The runs below search for the biaxial strain in the (001) plane that gives La2AlFeO6 (C2/m) a density of 6.23 g/cm³, allowing 0.01 g/cm³ either way. They were done with MACE-MPA-0 in MACE 0.3.16. Within this data set, results can only be looked up at 0, +1, +2 and +3 %.

The first run, at 0 %, gives 6.39 g/cm³.

We know that stretching a crystal usually lowers its density. With the value so far too high, the next run is placed at +2 %. It gives 6.23 g/cm³. The result is within the tolerance, so the search stops here.